Using VASP with PBEsol, the transverse speed of sound is calculated for candidates from 11 crystals of space group Pm-3m that contain sulfur, one at a time, until one reaches 2.63 km/s within 0.04 km/s.

Earlier calculations give the following values of volume per atom for the candidates.

| candidate | volume per atom (Å³) |
|---|---|
| Sr4Te3S | 34.03 |
| Sr4TeS3 | 29.30 |
| Ba4TeS3 | 34.53 |
| La3YS4 | 23.50 |
| Mg4TeS3 | 19.68 |
| ZnSn3S4 | 21.83 |
| LaY3S4 | 21.46 |
| BaCa3S4 | 25.24 |
| MgSn3S4 | 22.39 |
| Ca4TeS3 | 24.83 |
| Ca4Te3S | 29.25 |

Earlier results for crystals of space group Pm-3m that contain sulfur show that those with a larger volume per atom mostly have a lower transverse speed of sound, and this guides the choice of candidates. The search starts with Mg4TeS3, which gives 3.67 km/s. With the value above the target, a candidate with a larger volume per atom is needed, and Ca4Te3S (29.25 Å³) gives 2.61 km/s. The result is within tolerance of the target, which identifies this as the crystal sought.